This section determines, by calculation with PBE in the unnamed code, the share of Bi replaced by Sb that gives YBi (rock salt) a mean nearest-neighbour distance of 3.1645 Å to within 0.0030 Å. At settings other than 0, 25, 50, 75 and 100 %, no runs could be done.

The search begins at 100 %, where the result is 3.1017 Å. The first run was made at one end of the available range of settings, and its value was too low. Only settings on one side therefore remain, and the next run, at 50 %, gives 3.1335 Å.

By a linear estimate based on the last two runs, the target lies at about 1 %. The next run is therefore at 0 %, with the result 3.1660 Å. With this value the tolerance is met, and the search is complete.

For reference, the complete sequence of runs is given below.

| share replaced (%) | mean nearest-neighbour distance (Å) |
|---|---|
| 100 | 3.1017 |
| 50 | 3.1335 |
| 0 | 3.1660 |